Which of the crystals of space group P6_3/mmc that contain oxygen reaches the wanted band gap

The goal is to find, among 12 crystals of space group P6_3/mmc that contain oxygen, one with a band gap of 0.48 eV ± 0.10 eV. Each candidate is calculated with PBE in the unnamed code. The table lists the volume per atom of each candidate, taken from earlier calculations.

```
candidate  volume per atom (Å³)
Be3Se2O                    17.5
SiO2                       17.3
K3TaO3                     24.6
BeCdO2                     10.0
AgO3                       13.0
SrO                        20.7
SnO                        19.7
Rh2O                       11.9
ScHf2O2                    13.9
Si3O                       13.1
CrO2                       11.5
CdO2                       16.2
```

Among crystals of space group P6_3/mmc that contain oxygen, a larger volume per atom has mostly gone with a larger band gap in earlier results. The search uses this to pick candidates. Starting with Si3O, we obtain a band gap of 0.00 eV. Too low. The next candidate, ScHf2O2, has a larger volume per atom of 13.9 Å³ and gives 0.00 eV. The value falls short. CdO2, with a larger volume per atom of 16.2 Å³, is tried next and gives 0.51 eV. This crystal meets the target of 0.48 eV within tolerance, so the search stops.